For GaGe2BiTe5 (P3m1) I look for the biaxial strain in the (0001) plane that brings the mean nearest-neighbour distance to 2.8869 Å, give or take 0.0030 Å, using LDA in CP2K 2026.2. Runs are possible at -4.5, -3, -1.5 and 0 % only, so I have to work with those points.

Starting point: -3 %, giving 2.8574 Å. The last result is too low, and stretching a crystal usually moves its atoms apart. I therefore chose 0 % as the next setting. Result: 2.8969 Å. Since the target falls between -3 % and 0 %, the next run is at -1.5 %, which gives 2.8803 Å. No setting reaches 2.8869 Å within the tolerance. The neighbouring settings -1.5 % and 0 % give results on either side of it, but neither is close enough. The closest is -1.5 %, at 2.8803 Å. A straight line between the two results reaches 2.8869 Å at about -0.9 %.

For reference, here are all the runs, in the order I ran them.

\begin{tabular}{lr}
\hline
strain (\%) & mean nearest-neighbour distance (Å) \\
\hline
-3 & 2.8574 \\
0 & 2.8969 \\
-1.5 & 2.8803 \\
\hline
\end{tabular}